# ZrHf3Se8 (single layer): locating a target band gap as a function of biaxial strain in its plane

This search addresses the biaxial strain in its plane at which ZrHf3Se8 (single layer) attains a band gap of 0.67 eV (tolerance 0.01 eV), using GPAW 26.7.0 at the RPBE+SOC level. The crystal structures were not relaxed in these calculations but taken from a prior relaxation with PBE. The search was confined to the discrete settings 0, +0.75, +1.5 and +2.25 %.

A value of 0.42 eV results from the initial calculation at 0 %. The value from the first run at an extreme setting was found to be too low, which left settings on one side only. +0.75 % was taken next and gave 0.51 eV. A straight line through the last two runs reaches the target at about +2.08 %. The nearest available setting, +2.25 %, gives 0.67 eV. With this value, the target of 0.67 eV is reached within the tolerance after three runs, and the search was stopped.